The goal is a density of 5.40 g/cm³, within 0.01 g/cm³, for BAs (zinc blende), and the setting we vary is the strain along [111] under uniaxial stress. All runs use GFN1-xTB in tblite 0.8.0. The settings open to us are 0, +1.2, +2.4 and +3.6 %, and no runs are possible in between.

The first run, at +3.6 %, gives 5.30 g/cm³. Our current value is too low. Physics points the way here: stretching a crystal usually lowers its density. Following that, we moved to +1.2 % and obtained 5.40 g/cm³. This meets the tolerance, and the search is finished.